At which biaxial strain in the (0001) plane does the density of states at the Fermi level of Fe4Si3Ge (R3) reach 0.840 states/eV per atom, within 0.004 states/eV per atom? Answered by PBE calculations in VASP. The settings are limited to 0, +1, +2 and +3 %.

Run 1, at 0 %, gives 0.934 states/eV per atom. Too high at the first run, which used the outermost setting. The next run therefore uses +2 % and gives 0.852 states/eV per atom. Still short of the target. Continuing to +3 % gives 0.842 states/eV per atom. That meets the target of 0.840 states/eV per atom within tolerance after three runs. Search complete.